We calculate the mean nearest-neighbour distance of NiPdSi2 (Pmn2_1) with PBE in the unnamed plane-wave code at several values of the thickness of a film with (100) faces until it equals 2.302 Å within 0.001 Å. The available settings are 5.1, 6.8, 8.5 and 10.1 Å, and no others.

Start at 5.1 Å, which gives 2.300 Å.

With the extreme setting the value is too low, which leaves settings on one side only. 8.5 Å comes next and gives 2.314 Å.

Bracketed by 5.1 Å and 8.5 Å, the target is sought at 6.8 Å, which gives 2.302 Å.

The target of 2.302 Å is met within the tolerance, and the search stops here.